For ZnS (wurtzite), the pressure is varied until the elastic constant C11 comes within 3.00 GPa of 128.46 GPa. All runs use PBEsol in Quantum ESPRESSO 7.5. Only 0, 4, 8 and 16 GPa can be used as settings.

The search starts at 4 GPa. The result there is 142.63 GPa.
The value lies above the target. A second point is needed. At 0 GPa, the result is 126.90 GPa.
This is within the tolerance of the target. The search ends.
Interpolating between runs gives about 0.40 GPa for exactly 128.46 GPa.